## Reaching a target Young's modulus in NbP (I4_1md) by varying the pressure

The question: at which pressure does the Young's modulus of NbP (I4_1md) reach 297.04 GPa, within 2.00 GPa? Calculations with PBEsol in VASP answer it. Only the settings 0, 3, 6 and 12 GPa are open to us.

The search starts at 0 GPa, which gives 287.99 GPa.

The search starts at the edge of the range of settings. That first value is already too low. So every remaining candidate lies on one side. Next comes 6 GPa. The result is 307.27 GPa.

Draw a straight line through the last two results. It meets the target near 2.8 GPa. We run the nearest setting, 3 GPa, and get 298.11 GPa.

The target is reached at 3 GPa, with 298.11 GPa. This took three runs.